This section searches for the share of W replaced by Mo that brings the maximum zone-centre vibration frequency of WO3 (ReO3 type) to 1003.4 cm⁻¹, to within 3.0 cm⁻¹, using PET-OMAD-S calculations in UPET. Only the settings 0, 33.3, 66.7 and 100 % are available for runs.

Starting at 33.3 %, the calculation gives 1009.7 cm⁻¹. This is too high. With only one run, the direction is not yet known, so a second run is made at 100 %. It gives 967.9 cm⁻¹. The runs at 33.3 % and 100 % bracket the target. The next run, at 66.7 %, gives 995.5 cm⁻¹. The search ends without a match. The target, 1003.4 cm⁻¹, lies between the results of the neighbouring settings 33.3 % and 66.7 %, and both miss it by more than the tolerance. The nearest is 33.3 % at 1009.7 cm⁻¹, and linear interpolation places the target near 48 %.